We want the minimum direct gap of TiSi2C3 (P3m1) to come to 1.11 eV, give or take 0.01 eV, and we look for the biaxial strain in the (0001) plane that does this. Each run is an LDA calculation in CP2K 2026.2. We can only run the calculation at the following settings: -1.5, -0.75, 0, +0.75 and +1.5 %.

We start at +1.5 % and obtain 1.27 eV.

The first run used a setting at one end of the range, and its value came out too high. That leaves only settings on one side, so the next run uses 0 %, which gives 1.19 eV.

Fitting a straight line through the last two results gives about -1.50 %. The next run is at -1.5 %, as close as we can get, and it gives 1.11 eV.

With this, we are within the tolerance of the target, and no further runs are needed.